### Search over biaxial strain in the (0001) plane for a target volume per atom in Y2O3 (P-3m1)

This section describes a search for the biaxial strain in the (0001) plane that brings the volume per atom of Y2O3 (P-3m1) to 13.689 Å³, within a tolerance of 0.009 Å³. All runs used PBE in VASP. The setting can take only the values -0.5, 0, +0.5 and +1 %, and no other values were available for the calculations.

At 0 %, the first calculation yields 13.757 Å³.

Our value is too high. We know that stretching a crystal usually gives it more volume, so the next setting to try is -0.5 %, and it yields 13.693 Å³.

The result falls within the tolerance, which completes the search after two runs.